### Finding a target band gap among crystals that contain titanium

We search 11 crystals that contain titanium for a band gap of 2.268 eV, within 0.080 eV, running LDA in PySCF 2.15.1 on a single candidate at each step. A relaxation with PBEsol precedes these calculations and supplies the crystal structures. For all candidates, the mean atomic mass is available beforehand, as listed below.

```
candidate     structure  mean atomic mass (u)
TiSiSnC            Pmm2                  51.7
TiNiSi     half-Heusler                  44.9
BaTiSO2            Pmm2                  49.9
TiGe          NiAs type                  60.2
K2TiCl6           Fm-3m                  37.6
TiNiSn     half-Heusler                  75.1
BaTiCO             P3m1                  53.3
TiAlAgIr          F-43m                  93.7
Sc2Ti2O7          Fd-3m                  27.1
HfTiN2            P-6m2                  63.6
TiGeO4             Cmmm                  30.7
```

For crystals that contain titanium, earlier results indicate that the mean atomic mass and the band gap mostly move in opposite directions. The search therefore picks candidates by their mean atomic mass.

1. First, we calculate BaTiCO and obtain 1.198 eV.
2. To bring the result up toward the target, we choose a lower mean atomic mass: Sc2Ti2O7 with 27.1 u, giving 2.223 eV.

This crystal is the one the search looks for, so the search ends here.